The question now is at which biaxial strain in the (010) plane the strain normal to the plane of NiPtGe (Pm) reaches -1.491 %, to within 0.300 %. I answer it with PBE calculations in VASP. The runs I have available cover -1.6, -0.8, +0.8 and +1.6 % and nothing in between.

My first calculation is at +1.6 %. It gives -2.921 %.

Since the value is too low and a crystal that is stretched in a plane usually gets thinner across it, I shift to +0.8 %. The result there is -1.470 %. This is near enough to -1.491 %, and the search is finished.